Among 9 crystals that contain indium, which one reaches a band gap of 2.0 eV, within 0.1 eV? Candidates are calculated one by one with HSE06+D3(BJ) in VASP. Before these runs, all structures were relaxed with PBE.

The table lists the known mean atomic mass for each candidate.

| candidate | mean atomic mass (u) |
|---|---|
| GaInSb2 (P3m1) | 107.0 |
| In2SbAs (R3m) | 106.6 |
| InAlN2 (P3m1) | 42.5 |
| Cs2InCuBr6 (Fm-3m) | 92.4 |
| Ga2InP3 (P6_3mc) | 57.9 |
| Al2Ga2InAs5 (R3m) | 68.3 |
| InP (rock salt) | 72.9 |
| AlInAs2 (P-4m2) | 72.9 |
| AlIn2As2P (I-4m2) | 72.9 |

To pick the next candidate, it helps that earlier results for crystals that contain indium show the band gap mostly falling as the mean atomic mass rises: a higher mean atomic mass tends to mean a smaller band gap.

1. I began with AlInAs2 and got a band gap of 1.3 eV.
2. Too low. Moving to a lower mean atomic mass, the next candidate is Ga2InP3 at 57.9 u, giving 1.7 eV.
3. Based on a straight line through the previous two results, a mean atomic mass of about 46.6 u should do it. That makes InAlN2 (42.5 u) the best choice left, and it gives 2.0 eV.

Close enough: this is the crystal that was wanted.